## Which of the crystals of space group P-6m2 comes closest to the target elastic constant C11

Using PET-MAD-S 1.6 in UPET, we searched among 14 crystals of space group P-6m2 for one whose elastic constant C11 is 553.8 GPa, allowing a deviation of 20.0 GPa, and calculated the candidates one by one.

Earlier calculations have already given the volume per atom for every candidate, and these values are collected in the following table.

```
candidate  volume per atom (Å³)
Li2AgSbO4                  13.2
BaAlGa                     29.7
ScTaP2                     17.3
KTiPBr2                    28.3
Sr2TlAsI2                  37.9
Ba2Cu2CS                   20.7
Li2VAgO4                   12.2
ZrHfN2                     11.8
VWN2                        9.4
La2BrNF2                   21.0
TaV2N3                      9.4
Al6CuIr                    15.3
BaLiBi                     33.8
K2ZnCdBi2                  34.7
```

Among crystals of space group P-6m2, a larger volume per atom has generally gone together with a lower elastic constant C11 in earlier results, so the search was steered accordingly.

We began with BaLiBi and obtained an elastic constant C11 of 55.5 GPa.

The result was too low. We therefore chose a candidate with a smaller volume per atom, VWN2 with 9.4 Å³, and obtained 541.3 GPa.

With this result the sought crystal had been found, and no further candidates were examined.